Among 8 crystals of space group Cmm2 that contain tungsten, we look for one with a Young's modulus of 227.9 GPa ± 4.0 GPa. Candidates are calculated one by one with EAM in LAMMPS 22 Jul 2025.

The table lists the volume per atom of each candidate, taken from earlier calculations.

```
candidate	volume per atom (Å³)
TiTaW2	16.8
TaW2Mo	16.3
TaW2Mo3	16.0
TaAgW2	17.0
W3Mo5	15.8
Ta2W3Mo	16.5
Ta5W3	17.1
TaWMo2	16.2
```

In earlier results on crystals of space group Cmm2 that contain tungsten, the Young's modulus was mostly lower for those with a larger volume per atom. This trend guides the choice. The first candidate is W3Mo5, with a Young's modulus of 353.0 GPa. The result lies above the target. A crystal with a larger volume per atom comes next, TaAgW2 (17.0 Å³), and gives 204.0 GPa. The last two results, joined by a straight line, point to a volume per atom of roughly 16.8 Å³. Among those left, TiTaW2 is closest at 16.8 Å³, and its result is 228.6 GPa. With this result, the crystal fits the target of 227.9 GPa, and no further candidates are needed. The search took three runs.